Task: among 16 germanium vacancies in crystals that contain oxygen, find one with a defect formation energy of 11.26 eV, within 0.10 eV. Method: SevenNet-l3i5. Program: SevenNet. One candidate per run.

The outward shift of the neighbours of every candidate is known from earlier calculations:

```
candidate  crystal structure                                                                 defect  mean outward shift of neighbours (Å)
Si3GeO8                 P2/m                                           Ge vacancy, cell of 47 atoms                                   0.1
TiGeO4                 F-43m                                           Ge vacancy, cell of 23 atoms                                  -0.3
SiGe3O8                 P2/m                             Ge vacancy (site 2 of 2), cell of 47 atoms                                   0.1
SiGeO4                  Cmmm    Ge vacancy, +2% biaxial strain in the (001) plane, cell of 23 atoms                                   0.1
SiGe2SnO8               Cmmm                                           Ge vacancy, cell of 23 atoms                                   0.1
Si2GeO6                   C2                                           Ge vacancy, cell of 35 atoms                                   0.0
GeSnO4                  Cmmm                                           Ge vacancy, cell of 23 atoms                                   0.2
SiGeN2O                   Cm  Ge vacancy, −1.5% biaxial strain in the (001) plane, cell of 34 atoms                                   0.1
HfSiGe2O8               Cmmm                                           Ge vacancy, cell of 23 atoms                                   0.2
Li4GeO4                 Cmcm                                           Ge vacancy, cell of 35 atoms                                   0.2
Ge3SnO8                 Immm                             Ge vacancy (site 2 of 2), cell of 35 atoms                                   0.1
Ge3PbO8                 Immm                             Ge vacancy (site 2 of 2), cell of 23 atoms                                   0.1
SrGe2PbO6             P4/mmm                                           Ge vacancy, cell of 29 atoms                                   0.3
Ti3GeO8                 C2/m                                           Ge vacancy, cell of 47 atoms                                   0.2
SiGe3N4O2                 P1                             Ge vacancy (site 3 of 3), cell of 29 atoms                                   0.0
HfGeO4                  Cmmm                                           Ge vacancy, cell of 47 atoms                                   0.3
```

For germanium vacancies in crystals that contain oxygen, earlier results link outward shift of the neighbours and defect formation energy. A larger outward shift of the neighbours mostly comes with a lower defect formation energy. The choice below follows this. First candidate: the Ge vacancy in HfGeO4. Its defect formation energy comes out at 9.40 eV. This is too low. The next choice is the Ge vacancy in HfSiGe2O8, whose outward shift of the neighbours is smaller, at 0.2 Å. It gives 9.48 eV. The result is too low. Next is a crystal with a smaller outward shift of the neighbours: the Ge vacancy in SiGe3O8, with 0.1 Å. It gives 11.24 eV. The result is within the tolerance. This crystal is the answer. The search took three runs.